At what biaxial strain in the (10-10) plane does the mean nearest-neighbour distance of Ge3N4 (P31c) reach 1.8354 Å, within 0.0010 Å? We answer this with PBEsol calculations in the unnamed plane-wave code. Runs are limited to -2, -1, 0, +1 and +2 %, and no intermediate settings are available.

We begin at -1 %, which gives 1.8280 Å. Physically, stretching a crystal usually moves its atoms apart. As the value so far is too low, the next run was made with 0 %, which yields 1.8359 Å. At 0 % we obtain 1.8359 Å, which meets the target. In total, two runs were needed.